### Finding the thickness of a film with (100) faces at which BaZnSO (Cmcm) reaches a target mean nearest-neighbour distance

For BaZnSO (Cmcm), which thickness of a film with (100) faces brings the mean nearest-neighbour distance to 2.213 Å? We accept a result within 0.001 Å. Calculations are done with PBEsol, using GPAW 26.7.0. The setting is limited to a fixed set. It can take 3.9, 5.9, 7.8 and 9.8 Å, and nothing in between.

First run: 5.9 Å. Result: 2.208 Å. That is below the target. A single run cannot tell the direction, so we also try 9.8 Å. It gives 2.214 Å. That is close enough to 2.213 Å. We stop here.